### Searching crystals with the wurtzite structure for a target lattice parameter c

I look for a lattice parameter c of 7.1590 Å, within 0.1000 Å, among 12 crystals with the wurtzite structure. Each candidate is calculated separately with r2SCAN in VASP 6.6.1.

Known mean atomic mass for all candidates:

```
candidate  mean atomic mass (u)
AlSb                         74
CuS                          48
AlAs                         51
CdO                          64
ZnSe                         72
YSe                          84
WAs                         129
PdTe                        117
AlP                          29
GeC                          42
AgH                          54
AlN                          20
```

I rely on a trend seen in earlier results for crystals with the wurtzite structure: a higher mean atomic mass usually means a larger lattice parameter c. The first calculation, for AlAs, gives 6.5868 Å. Below target. The next choice is CdO, with a higher mean atomic mass of 64 u, giving 5.6635 Å. The rule of thumb fails for CdO: its result moved away from the target. The mean atomic mass alone is not enough. I continue. Since the result lies below the target, the next candidate should have a higher mean atomic mass. The choice is PdTe (117 u), giving 7.7148 Å. Too high. Moving to a lower mean atomic mass, the next choice is YSe (84 u), which yields 8.1912 Å. YSe went the wrong way, contrary to the rule of thumb. The mean atomic mass does not decide everything. The search goes on. Since the result is too high, ZnSe is chosen for its lower mean atomic mass (72 u). It gives 6.5706 Å. A linear estimate gives a mean atomic mass of about 76 u. Among the remaining candidates, AlSb is closest with 74 u. It gives 7.1837 Å. So this is the one, and I stop here.